**Finding the right biaxial strain in its plane for a chosen electron affinity in CrCl3 (single layer)**

We look for the biaxial strain in its plane that gives CrCl3 (single layer) an electron affinity of 4.470 eV, within 0.020 eV. Each run is an HSE06 calculation in Quantum ESPRESSO. A separate method, PBEsol, was used earlier to relax the crystal structures. Runs were possible at a fixed set of settings only. These were -1.5, 0, +1.5 and +3 %.

We start at 0 %. The result is 4.351 eV.

That is too low. One run does not show which way to go, so we try +3 %. It gives 4.614 eV.

Draw a straight line through the last two points. It reaches the target near +1.4 %. At +1.5 %, the nearest option, the result is 4.471 eV.

That meets the target of 4.470 eV, so the search is over.